Among 11 crystals that contain selenium, one is sought whose mean nearest-neighbour distance equals 1.5013 Å to within 0.0090 Å. Candidates are calculated one by one with r2SCAN+D3(BJ) in the unnamed plane-wave code. The mean atomic mass of each candidate is already known and is listed below.

| candidate | mean atomic mass (u) |
|---|---|
| AlGa2In3Se3S3 (Cm) | 70 |
| ReWTe2Se2 (P3m1) | 131 |
| BeHg4Te4Se (R3m) | 140 |
| NbSnSe2S2 (P3m1) | 72 |
| H2SeC6S2I2 (P-1) | 36 |
| HfTiSe6 (Pm) | 88 |
| NbW2MoSe8 (Pmm2) | 99 |
| ZrHfSe4 (P2/m) | 98 |
| Nb2SeS3 (P3m1) | 60 |
| Sn3TeSe8 (R-3m) | 93 |
| WSeS (P6_3mc) | 98 |

Earlier results for crystals that contain selenium show that those with a higher mean atomic mass mostly have a larger mean nearest-neighbour distance. This guides the choice.

For the first candidate, Sn3TeSe8, the calculated mean nearest-neighbour distance is 2.7233 Å. The result exceeds the target. The next candidate should have a lower mean atomic mass, and H2SeC6S2I2, at 36 u, is chosen. It yields 1.4956 Å. This crystal fulfils the condition. The search ends after two runs.